Which pressure gives CoSi2 (fluorite) a lattice parameter a of 5.340 Å, within 0.002 Å? Calculations with PBE, carried out in CP2K 2026.2, settle this. Runs can be carried out at 0, 1.5, 3 and 4.5 GPa, and at no other setting.

Starting at 0 GPa, the calculation returns 5.355 Å. The value so far is too high. It is known that pressure usually shortens the lattice parameters. The next run therefore uses 3 GPa, which gives 5.327 Å. The last two runs define a straight line that meets the target at roughly 1.6 GPa. The setting 1.5 GPa lies closest to this. It gives 5.340 Å. The target of 5.340 Å is thus met within the tolerance. The search ends after three runs.